The search covers 9 crystals that contain arsenic, with the goal of an effective electron mass of 0.187 mₑ to within 0.008 mₑ. Candidates are calculated one by one with r2SCAN+D3(BJ)-ATM as implemented in the unnamed code. Structural relaxation was done separately, with PBE, before the properties were calculated. Earlier calculations give the band gap of each candidate, as listed in the following table.

```
candidate            band gap (eV)
Cs3K9In2As6 (Pm)             0.540
Cs9K3In2As6 (Pm)             0.730
Cs7K5In2As6 (Pm)             0.759
Sr3BAsO3 (P6_3/mmc)          2.397
Ca3BAsO3 (P6_3/mmc)          2.746
Ba3BAsO3 (P6_3/mmc)          1.842
Cs6InAs3 (P2_1/m)            0.903
Al2Ga3AsP4 (R3m)             1.647
Al2SbAs (P-4m2)              1.064
```

Among crystals that contain arsenic, a larger band gap has mostly gone with a larger effective electron mass in earlier results, and the search makes use of this.

1. Starting with Cs7K5In2As6, the search obtains an effective electron mass of 0.235 mₑ.
2. The result lies above the target, so the search turns to Cs3K9In2As6, whose band gap of 0.540 eV is smaller. Its calculated value is 0.187 mₑ.

This is close enough to the target of 0.187 mₑ, and the search among the crystals ends here.